A search among crystals of space group P-3m1 for a given elastic constant C11

Which of 11 crystals of space group P-3m1 has an elastic constant C11 of 144.3 GPa, within 10.0 GPa? To find out, we calculate the elastic constant C11 of one candidate after another with PET-OMAD-S in UPET. Earlier calculations provide the volume per atom for every candidate, as summarised below.

| candidate | volume per atom (Å³) |
|---|---|
| Y4AlGaN6 | 12.4 |
| Ta4V6SiGe | 14.4 |
| CaAl2Ga2 | 21.8 |
| LiAuSn2 | 22.0 |
| PdPtTe2 | 21.4 |
| YIn2N3 | 13.1 |
| W5Mo4 | 15.5 |
| BaCd2P2 | 24.8 |
| W2MoO9 | 13.7 |
| Ga2PdSi2 | 17.2 |
| ScIn2N3 | 12.1 |

In earlier results for crystals of space group P-3m1, crystals with a larger volume per atom were mostly found to have a lower elastic constant C11. This is taken into account when selecting the next candidate.

We start with CaAl2Ga2, which gives 76.9 GPa. To bring the value up, we go to a smaller volume per atom. The candidate PdPtTe2, at 21.4 Å³, gives 144.1 GPa. This is the crystal that was looked for, so the search ends here.